A maximum zone-centre phonon frequency without LO shift of 879 cm⁻¹, within 5 cm⁻¹, is sought among 15 crystals of space group P2/c that contain oxygen. Candidates are calculated one after another with r2SCAN in the unnamed plane-wave code.

The table lists the candidates with their mean nearest-neighbour distance. The values come from earlier calculations.

```
candidate,mean nearest-neighbour distance (Å)
ZnSnO3,2.00
GeSnO4,1.90
GdTaO4,1.98
ScTaO4,1.95
NiWO4,1.87
MgWO4,1.87
ScNbO4,1.94
ZrTiO4,1.95
NbBiO4,2.00
YNbO4,1.97
NbTlO4,1.96
YTaO4,1.97
LaTaO4,2.00
ZrHfO4,2.06
TaInO4,1.96
```

In crystals of space group P2/c that contain oxygen, the mean nearest-neighbour distance and the maximum zone-centre phonon frequency without LO shift mostly move in opposite directions, as earlier results show. Those with a larger mean nearest-neighbour distance thus tend to have a lower maximum zone-centre phonon frequency without LO shift. This guided the search.

First, GeSnO4 is tried. It gives a maximum zone-centre phonon frequency without LO shift of 791 cm⁻¹. This falls short of the target. NiWO4 is chosen next, since its mean nearest-neighbour distance of 1.87 Å is smaller. The result is 876 cm⁻¹. The crystal meets the condition. The search took two runs.